Which of the crystals that contain iron has the degree of spin polarisation near the Fermi level we need

Which of these 11 crystals that contain iron has a degree of spin polarisation near the Fermi level of 65.9 %, to within 2.0 %? We work through them one at a time with PBE in GPAW 26.7.0. The table below lists the volume per atom of each candidate, taken from earlier calculations.

| candidate | volume per atom (Å³) |
|---|---|
| Fe3CoNi2P3 (Amm2) | 11.04 |
| InFeAgPd (F-43m) | 16.74 |
| Fe2CoPd (P4/mmm) | 12.77 |
| ZnCrInFe (P4mm) | 15.31 |
| Fe4Si3Ge (R3) | 11.48 |
| CaFeO2 (P4/mmm) | 12.02 |
| FeCoNi (I4mm) | 11.27 |
| ZnFeCoSi (F-43m) | 12.11 |
| ZnCrGaFe (P4mm) | 13.51 |
| ZnCrAlFe (P4mm) | 13.40 |
| FeCo (CsCl type) | 11.58 |

Earlier results for crystals that contain iron show that those with a larger volume per atom mostly have a lower degree of spin polarisation near the Fermi level. We use this to guide the choice among the candidates. We start with InFeAgPd, which gives 45.5 %. Since we fell short, we look for a smaller volume per atom. ZnCrInFe, at 15.31 Å³, gives 11.8 %. The value for ZnCrInFe moved the wrong way, which shows that the volume per atom is not the whole story. We keep going. Since we fell short, we look for a smaller volume per atom. Fe3CoNi2P3, at 11.04 Å³, gives 75.0 %. The linear estimate says a volume per atom of about 11.65 Å³. We pick FeCo, whose volume per atom of 11.58 Å³ is the closest available, and obtain 67.4 %. This is close enough to the target of 65.9 %, and the search ends with this crystal after four runs.